**Selecting one of the crystals of space group Pm that contain phosphorus by its band gap**

The question is which of the 8 crystals of space group Pm that contain phosphorus reaches a band gap of 1.7 eV within 0.1 eV. Each candidate gets its own calculation with HSE06 in PySCF. Before these calculations, all crystal structures had been relaxed with PBEsol.

The mean atomic mass of each candidate is already known:

```json
[
  {"candidate": "Al4Sb2AsP", "mean atomic mass (u)": 57},
  {"candidate": "Ga4Sb2AsP", "mean atomic mass (u)": 79},
  {"candidate": "Al2In2AsP3", "mean atomic mass (u)": 56},
  {"candidate": "Al2In2SbP3", "mean atomic mass (u)": 62},
  {"candidate": "Al2In2SbAsP2", "mean atomic mass (u)": 68},
  {"candidate": "AlGaIn2P4", "mean atomic mass (u)": 56},
  {"candidate": "Al3GaSbAs2P", "mean atomic mass (u)": 57},
  {"candidate": "Al2GaInSbAsP2", "mean atomic mass (u)": 62}
]
```

Earlier results for crystals of space group Pm that contain phosphorus show that a higher mean atomic mass mostly goes with a smaller band gap. This guides the choice among the candidates. The search starts with Al4Sb2AsP, whose band gap is 1.2 eV. The result is below the target, so a crystal with a lower mean atomic mass comes next. This is Al2In2AsP3, with 56 u. Its result is 1.7 eV. This crystal meets the target of 1.7 eV. The search stops here.